The aim is to find the biaxial strain in the (0001) plane that brings the band gap of MgZnSeS (P3m1) to 1.602 eV, to within 0.007 eV. Each run is a calculation with PBE in VASP. Calculations are available only at 0, +1, +2 and +3 %.

The first run, at 0 %, gives 1.656 eV. The search began at the end of the range of settings, where the result came out too high. This leaves settings on one side only. With +1 % the calculation gives 1.635 eV.

A linear estimate from the two latest runs gives about +2.6 %. Running at +3 %, the closest available setting, yields 1.522 eV. On a straight line through the last two runs, the target falls at roughly +1.6 %. The next run is therefore at +2 %, which gives 1.607 eV. This meets the target of 1.602 eV within the tolerance, which ends the search.